**Search over pressure for a target lattice parameter c in Lu2ScAlO6 (I4/m)**

The question was at which pressure the lattice parameter c of Lu2ScAlO6 (I4/m) reaches 7.5534 Å, within 0.0050 Å. We answered it with r2SCAN calculations in VASP. Only the settings 0, 4, 8 and 16 GPa were available for the runs.

Starting at 0 GPa, we obtained 7.6020 Å. Because pressure usually shortens the lattice parameters and the last result was too high, the next setting followed directly: 4 GPa. Its run gave 7.5780 Å. The last two runs, joined by a straight line, pointed to about 8.1 GPa. The next run was at 8 GPa, the nearest available setting, and gave 7.5535 Å. With that, the target was met and the search was closed.

All runs described above are listed below in the order in which they were made.

| pressure (GPa) | c (Å) |
|---|---|
| 0 | 7.6020 |
| 4 | 7.5780 |
| 8 | 7.5535 |